Which pressure gives AlNi (CsCl type) the lattice parameter a we want

Goal: find the pressure at which the lattice parameter a of AlNi (CsCl type) is 2.819 Å, give or take 0.001 Å. The calculations are done with LDA in GPAW. Runs can only be done at the following settings: 0, 1.5, 3 and 4.5 GPa.

Our first run is at 0 GPa, with a result of 2.834 Å. Given that pressure usually shortens the lattice parameters, and with the last value too high, the search moves on to 3 GPa. That run gives 2.819 Å. This falls inside the tolerance, so the search is finished.